The task was to set the biaxial strain in the (001) plane so that GaCuS2 (I-42d) had a volume per atom of 19.20 Å³, within 0.02 Å³. Calculations with MS-PBEl in VASP answered it. The available settings were -1.5, -0.75, 0, +0.75 and +1.5 %. No others could be used.

We started at -0.75 %. The result was 18.82 Å³. We had a value that was too low. The physics was clear: stretching a crystal usually gives it more volume. So +0.75 % came next. Its result was 19.06 Å³. A linear estimate put the target at about +1.63 %. The next run used +1.5 %, the nearest setting. Result: 19.20 Å³. This lay within the tolerance of the target, so we stopped.